The question here is which of 8 crystals of space group P31m has a Young's modulus of 338.40 GPa, within 10.00 GPa. The Young's modulus is calculated with PET-MAD-S 1.6 in UPET 0.3.1, one candidate at a time. The mean nearest-neighbour distance of each candidate is known from earlier calculations and is listed below.

| candidate | mean nearest-neighbour distance (Å) |
|---|---|
| ScAl2Ga3As6 | 2.470 |
| Al6Sb3AsP2 | 2.475 |
| Al3GaIn2P6 | 2.391 |
| TaNbN | 2.153 |
| Zr3Hf3CN5 | 2.276 |
| Mg3Zn5CdSe9 | 2.487 |
| Zn6Te3SeS2 | 2.438 |
| Al3Ga2BN6 | 1.773 |

The choice is guided by what earlier results show for crystals of space group P31m: where the mean nearest-neighbour distance is larger, the Young's modulus is mostly lower.

For the first candidate, TaNbN, the Young's modulus comes out as 257.05 GPa.

Too low. Moving to a smaller mean nearest-neighbour distance, the search takes Al3Ga2BN6, at 1.773 Å, which returns 339.51 GPa.

That matches the target of 338.40 GPa, so this crystal is the one sought.